We looked for a crystal with a band gap of 4.7 eV, within 0.2 eV, among 10 crystals that contain chlorine. Each candidate was calculated in turn with LDA in FLEUR MaX-R8.1. Before these calculations, the structures had been relaxed with a different method, PBEsol. For every candidate, the mean atomic mass had been known beforehand. The values are given below.

| candidate | mean atomic mass (u) |
|---|---|
| Cs2NaLaCl6 (Fm-3m) | 64.0 |
| Na2MgCl4 (Pbam) | 30.3 |
| Cs2ScAgCl6 (Fm-3m) | 63.1 |
| SnClF (P4/nmm) | 57.7 |
| Cs2AgAuCl6 (I4/mmm) | 78.3 |
| Li2ClF (P4/mmm) | 17.1 |
| Li2CuCl3 (P-3m1) | 30.6 |
| BaZnCl2F2 (R-3m) | 51.9 |
| AgCl (rock salt) | 71.7 |
| SrCl2 (fluorite) | 52.8 |

For crystals that contain chlorine, earlier work had found that the band gap tended to be smaller when the mean atomic mass was higher. This served as a guide in choosing candidates.

Starting with AgCl, the calculation gave 0.6 eV. Too low a value led to Na2MgCl4, whose mean atomic mass of 30.3 u was lower. The calculation gave 4.7 eV. This crystal matched the target, and the search was complete after two runs.